### Identification of a crystal with a prescribed surface energy among films that contain magnesium

A surface energy of 0.339 J/m², within 0.040 J/m², is sought among 12 films that contain magnesium. For this purpose, the candidates are calculated individually with VASP at the PBEsol level.

The mean nearest-neighbour distance of each candidate, known from earlier calculations, is listed in the following table.

| candidate | crystal structure | film | mean nearest-neighbour distance (Å) |
|---|---|---|---|
| LaMgAg2(110) | Heusler | 5.0 Å | 2.8751 |
| La2MgTiO6(010) | P2_1/c | 11.1 Å | 2.0241 |
| MgCdTeS(11-20) | P3m1 | 8.6 Å | 2.5094 |
| MgTe(10-10) | wurtzite | 15.8 Å | 2.7510 |
| MgZn2CdS4(11-20) | R3m | 3.9 Å | 2.2855 |
| MgSnO2(010) | P2_1/m | 7.1 Å | 2.0225 |
| SrMgSe2(110) | P4/mmm | 5.9 Å | 2.7594 |
| MgSe(10-10) | wurtzite | 3.7 Å | 2.4934 |
| MgSiN2(010) | Pna2_1 | 9.7 Å | 1.7926 |
| Mg4ZnO5(110) | I4/mmm | 8.5 Å | 2.0960 |
| Mg2SeS(010) | Pmmn | 5.3 Å | 2.5703 |
| MgCdSe2(110) | I-42d | 6.4 Å | 2.5397 |

In earlier results for films that contain magnesium, the mean nearest-neighbour distance and the surface energy mostly change in opposite directions. This relation, limited to films that contain magnesium, served as a guide in the search.

For MgCdSe2(110), the first candidate, the surface energy is calculated to be 0.447 J/m². Since the value is too high, the search moves to a larger mean nearest-neighbour distance. For Mg2SeS(010), with 2.5703 Å, 0.387 J/m² is obtained. As the value exceeds the target, a candidate with a larger mean nearest-neighbour distance is chosen, namely MgTe(10-10) (2.7510 Å), which yields 0.332 J/m². This is within the tolerance of the target, 0.339 J/m², and this crystal is therefore identified as the one sought. The search ended after three runs.